The question here is at which pressure the band gap of RbI (rock salt) reaches 3.96 eV, within 0.02 eV. Calculations with PBEsol in Quantum ESPRESSO 7.5 are used to answer it. Only the settings 0, 1, 2 and 4 GPa were available for the runs.

The first run, at 0 GPa, gives 3.79 eV. Because the opening run already used the outermost setting and came out too low, the search could move in one direction only. The next run used 1 GPa, with the result 3.95 eV. This is within the tolerance, so the search ends here.